PbSe (rock salt): the isotropic strain that gives a chosen pressure

For PbSe (rock salt), the isotropic strain is sought at which the pressure equals −1.4 GPa to within 0.3 GPa. The runs use r2SCAN in the unnamed plane-wave code. Calculations can be done at +0.5, +1.5, +2.5 and +3 % and at no other setting.

The first run, at +0.5 %, gives −0.8 GPa.
It is known that compressing the lattice raises the pressure. With the current value too high, the search continues at +1.5 %, which yields −2.1 GPa.
The search ends without a setting within the tolerance. Between +0.5 % and +1.5 %, which are adjacent, the result crosses −1.4 GPa, and +0.5 % comes closest with −0.8 GPa. Interpolating linearly between them gives roughly +0.96 %.